## A worked example: setting the mean nearest-neighbour distance of CdTe (zinc blende) through the biaxial strain in the (001) plane

Our question concerns CdTe (zinc blende): for which biaxial strain in the (001) plane is its mean nearest-neighbour distance equal to 2.8126 Å, within a tolerance of 0.0009 Å? We answer it by calculation, using ABINIT with PBEsol. Only the settings -1.5, -0.75, 0, +0.75 and +1.5 % are available for the calculations.

The first run, at +0.75 %, gives 2.8173 Å.

Our result is too high, and we use what is known to decide the next step. As stretching a crystal usually moves its atoms apart, the appropriate setting is 0 %. With it we obtain 2.8124 Å.

The result meets the target of 2.8126 Å within the tolerance, and no further runs are needed.